The aim is to find the strain along [010] under uniaxial stress that brings the minimum direct gap of Al3GaAs2P2 (Pm) to 1.24 eV, within a tolerance of 0.02 eV. The calculations are carried out with PBEsol in ABINIT. The accessible settings are limited to -4.5, -3, -1.5 and 0 %, and the answer is therefore confined to these values.

The series began at -4.5 %, with a result of 0.94 eV.

Since the first run already sat at the end of the range and fell short of the target, the only settings left to test are on the opposite side. Setting -1.5 % was taken next and gave 1.24 eV.

The target is thus met within the tolerance, and the search concludes.